We searched for the pressure that brings the lattice parameter c of NbSn3S8 (P-3m1) to 5.77 Å within 0.01 Å, calculating each setting with r2SCAN+D3(BJ) in the unnamed plane-wave code. Calculations are available only at 0, 0.5, 1 and 2 GPa, so the answer is limited to these settings.

The search began at 1 GPa, where the value is 5.72 Å. The value so far is too low, and since pressure usually shortens the lattice parameters, the next run moved to 0 GPa, which gave 5.86 Å. From a straight line through the two latest points, the target should lie at about 0.64 GPa. The closest setting, 0.5 GPa, gives 5.78 Å. At 0.5 GPa we obtain 5.78 Å, close enough to 5.77 Å, and the search is complete after three runs.